### Selecting one of the crystals of three elements by its refractive index

The problem is to find which of 10 crystals of three elements has a refractive index of 2.8, within 0.1. The refractive index is calculated with r2SCAN+D3(BJ) in the unnamed plane-wave code, for one candidate at a time.

We begin from the values of band gap found in earlier calculations, which are given for each candidate in the table.

| candidate | structure | band gap (eV) |
|---|---|---|
| Ba2SrO3 | Cmcm | 3.1 |
| ThGeO4 | I4_1/a | 4.9 |
| ZrHf2S6 | P-3m1 | 1.2 |
| Ag4BrCl3 | P-43m | 1.6 |
| ScVO4 | I4_1/a | 2.8 |
| YVO4 | I4_1/a | 3.2 |
| LuSbO4 | I4_1/a | 3.1 |
| Zn3CdTe4 | Pm | 1.6 |
| CaClF | P4/nmm | 6.3 |
| LiHO | P4/nmm | 5.0 |

Earlier results for crystals of three elements show that those with a larger band gap mostly have a lower refractive index. This guides the choice of the next candidate. The search starts at LiHO, whose calculated refractive index is 1.5. The result falls short of the target. We therefore turn to Ag4BrCl3, whose band gap is smaller at 1.6 eV, and obtain 1.9. Since the value is too low, the next candidate should have a smaller band gap. We choose ZrHf2S6 (1.2 eV), which gives 2.8. This crystal is therefore the one sought, and the search ends here.